**Strain along [0001] under uniaxial stress and the uniaxial stress of ScTe (NiAs type)**

The aim of this series of runs is to find the strain along [0001] under uniaxial stress at which the uniaxial stress of ScTe (NiAs type) reaches 0.6 GPa, within 0.1 GPa. Each run is a PBE calculation in Quantum ESPRESSO 7.5. Because runs are possible only at -2.4, -1.2, +1.2 and +2.4 %, any setting outside this list lies beyond what the data set can address.

A first calculation at +2.4 % returns 1.1 GPa. The result up to here was too high. Given that more stretching needs more tensile stress, the appropriate next setting was +1.2 %, and it gave 0.6 GPa. As this lies within the tolerance of the target, the search ended at this point.